Finding the biaxial strain in the (0001) plane that gives CoNi2Cu2 (R3m) the right volume per atom

To settle which biaxial strain in the (0001) plane yields a volume per atom of 11.051 Å³ for CoNi2Cu2 (R3m), within 0.010 Å³, a series of MACE-MPA-0 calculations was run in MACE. Runs are available at -1.5, -1, -0.5 and 0 % and at no other settings.

To begin with, a run at 0 % gives 11.293 Å³. It is known that stretching a crystal usually gives it more volume. Since the value found so far is too high, the search shifts accordingly to -0.5 %, where the result is 11.211 Å³. A linear estimate from the last two runs points to roughly -1.48 %, so the next run uses the nearest available setting, -1.5 %, and yields 11.047 Å³. That falls inside the tolerance, which brings the search to a close.